# Screening crystals of space group P4/mmm by mean nearest-neighbour distance

Calculations with MACE-MPA-0 in MACE are run on one candidate at a time to find which of 9 crystals of space group P4/mmm has a mean nearest-neighbour distance of 2.5401 Å, within 0.0200 Å. The table below gives the mean atomic mass of each candidate, which was already known before the search began.

```
candidate   mean atomic mass (u)
HfTaO4                     70.57
CoRu2Mo                    89.26
CaLi4Se2I2                 53.29
NbVMo2                     83.94
Ca2ZrTiO6                  31.52
HfSnPb2O6                  80.76
ZnNi                       62.04
SmTiSO2                    52.46
MgNbC2                     35.31
```

Among crystals of space group P4/mmm, earlier results indicate that a higher mean atomic mass mostly goes with a larger mean nearest-neighbour distance, so the search was steered by the mean atomic mass of each candidate. The first candidate is Ca2ZrTiO6, which gives 2.1438 Å. The result is too low. A crystal with a higher mean atomic mass is chosen next, namely ZnNi, with 62.04 u, and the calculation gives 2.5269 Å. With this the search ended, since this crystal meets the target of 2.5401 Å, after two runs in total.